**Picking a crystal from crystals of space group Pna2_1 that contain nitrogen by its band gap**

Calculations with LDA in VASP, one candidate at a time, are used to find which of 8 crystals of space group Pna2_1 that contain nitrogen has a band gap of 2.094 eV, allowing 0.080 eV. The table below lists the mean atomic mass of each candidate, which is already known.

| candidate | mean atomic mass (u) |
|---|---|
| ZnSnN2 | 53.03 |
| MgGeN2 | 31.24 |
| ScBN2 | 20.95 |
| ZnSiN2 | 30.37 |
| MgSiN2 | 20.10 |
| ZnGeN2 | 41.51 |
| ScInN2 | 46.95 |
| ScGaN2 | 35.67 |

For crystals of space group Pna2_1 that contain nitrogen, previous calculations show that those with a higher mean atomic mass usually have a smaller band gap, and the search makes use of this trend.

The search starts with MgSiN2, which gives 4.311 eV. Being too high, the result points towards a higher mean atomic mass, so ZnGeN2 is tried next. Its mean atomic mass is 41.51 u, and it yields 2.044 eV. The result sits close enough to the target to settle the matter, and the search ends with this crystal after two runs.